Calculations with PBEsol in SIESTA 5.4.2 are used to find the biaxial strain in the (001) plane at which the density of SrSe (rock salt) comes to 4.83 g/cm³, within 0.02 g/cm³. The available runs cover -3.6, -2.4, -1.2 and 0 % and nothing in between.

At 0 %, the first calculation yields 4.64 g/cm³. It is known that stretching a crystal usually lowers its density. With the current value too low, the search moves to −1.2 % and obtains 4.74 g/cm³. The last two results, joined by a straight line, suggest about −2.3 %. At −2.4 %, the nearest setting on offer, the value is 4.84 g/cm³. With the target reached within the tolerance, no further runs are needed. In total the search took three runs.

The table below lists every run described above, in the order in which it was made.

\begin{tabular}{lr}
\hline
strain (\%) & density (g/cm³) \\
\hline
0 & 4.64 \\
-1.2 & 4.74 \\
-2.4 & 4.84 \\
\hline
\end{tabular}